### Searching among crystals of space group I-42m for a crystal with a chosen band gap

Among 9 crystals of space group I-42m, one with a band gap of 1.72 eV within 0.10 eV is sought. The calculations use WC in GPAW, one candidate at a time. These results rest on structures relaxed earlier with r2SCAN.

Below, each candidate is listed with its known mean atomic mass.

```
candidate   mean atomic mass (u)
CaZr2PbO6                   52.6
Cs3NbO8                     51.6
ZnCu2GeTe4                  96.9
SrCaZr2O6                   40.6
Na3NbO8                     24.2
Cu2HgGeS4                   66.1
K3NbO8                      28.2
CaCu2GeSe4                  69.5
Cu3AsSe4                    72.7
```

For crystals of space group I-42m, earlier results indicate that band gap mostly falls where mean atomic mass is higher. The search uses this to pick candidates. Starting with Cu2HgGeS4, the calculation gives 0.00 eV. Since the result is too low, SrCaZr2O6 is chosen next for its lower mean atomic mass of 40.6 u, and it gives 3.74 eV. Next, CaZr2PbO6 is chosen, since its mean atomic mass of 52.6 u lies nearest to the 54.4 u given by a straight line through the last two results. It gives 3.24 eV. Closest so far is CaZr2PbO6, at 3.24 eV. Based on the results and the search rule, the wanted mean atomic mass lies between 52.6 u and 66.1 u, but none of the candidates still untried falls there. The search is therefore closed without a match.